## Selecting crystals that contain bismuth by Debye temperature

Among 14 crystals that contain bismuth, one with a Debye temperature of 354.9 K within 10.0 K is sought. MACE-MPA-0 calculations in MACE treat one candidate at a time.

Known mean nearest-neighbour distance of the candidates, from earlier calculations:

```
candidate      structure  mean nearest-neighbour distance (Å)
NaZrTiBiO6            Cm                                1.994
Mg4Bi2O           I4/mmm                                2.389
YBiH2O4               Pm                                1.650
Bi4TeSeO4           Cmmm                                2.554
Li2VBiO6              R3                                1.946
GaBiO4            P3_121                                1.896
Hf12CoAgBi4        P-62m                                2.826
Cr2BiSbO6             R3                                2.101
TaPb2BiO6            R-3                                2.168
TaNbBi2O8             P2                                2.026
Li2TaBiN4           C2/m                                2.157
NaBi2        cubic Laves                                3.498
InBiC3N6             R3c                                1.432
Bi5Sb3               R3m                                3.026
```

Among crystals that contain bismuth, a larger mean nearest-neighbour distance has mostly gone with a lower Debye temperature in earlier results. The choice of the next candidate relies on this, within crystals that contain bismuth only. The search begins with NaBi2, whose Debye temperature comes out at 103.7 K. The result falls short of the target. Next is NaZrTiBiO6, whose mean nearest-neighbour distance is smaller at 1.994 Å, and it gives 299.6 K. By linear estimate from the last two results, the target lies near a mean nearest-neighbour distance of 1.569 Å. The closest remaining candidate, YBiH2O4 at 1.650 Å, gives 363.9 K. With this result the crystal meets the target of 354.9 K, after three runs in all.